The minimum direct gap of BeSe (zinc blende) depends on the thickness of a film with (110) faces. Target: 4.538 eV, tolerance 0.070 eV. Each run is an rSCAN calculation in VASP 6.6.1. Structures were not relaxed in these runs. They had been relaxed earlier with r2SCAN. We can run at 3.7, 9.2, 14.6 and 20.1 Å and at no other setting.

The first run is at 20.1 Å. It gives 3.262 eV. Too low on the first run, which used an end setting. The remaining settings all lie on one side. Next: 14.6 Å. Result: 3.345 eV.

The step was too small. Going further, to 9.2 Å, gives 3.404 eV. Right direction, too small a step. We go on to 3.7 Å. Result: 4.585 eV. That meets the target of 4.538 eV within the tolerance. No further runs are needed.